**How I picked one of the crystals of four elements for its maximum zone-centre phonon frequency without LO shift**

I searched 11 crystals of four elements for a maximum zone-centre phonon frequency without LO shift of 420.64 cm⁻¹, with a tolerance of 20.00 cm⁻¹, calculating one candidate at a time with PET-OMAD-S in UPET.

I collected the bulk modulus of the candidates from earlier calculations in this table:

| candidate | structure | bulk modulus (GPa) |
|---|---|---|
| PtPbTeSe | R3m | 62.2 |
| Ta4V6SiGe | P-3m1 | 188.9 |
| InBSbN | P3m1 | 95.7 |
| ZrHf2TiN4 | Cmmm | 246.1 |
| GaInAsP | R3m | 62.9 |
| Ga4SbAs2N | Pmm2 | 75.5 |
| Al2Ga2SbN3 | Cm | 85.0 |
| Ga4SbPN2 | I-42m | 98.3 |
| MgAl2GeC | P3m1 | 89.5 |
| YMg2SbC | P4/mmm | 78.7 |
| La2Al4Cu3Ag3 | Amm2 | 90.7 |

I chose the next candidate using a trend from earlier results: for crystals of four elements, a higher bulk modulus mostly means a higher maximum zone-centre phonon frequency without LO shift.

I started with Al2Ga2SbN3, which gives 849.56 cm⁻¹.

With the value too high, the next candidate is PtPbTeSe, with a lower bulk modulus (62.2 GPa). It yields 173.38 cm⁻¹.

A linear estimate from the last two results gives a bulk modulus of roughly 70.5 GPa, so I went with Ga4SbAs2N (75.5 GPa), the closest left, and got 413.62 cm⁻¹.

So this crystal is the answer, after three runs.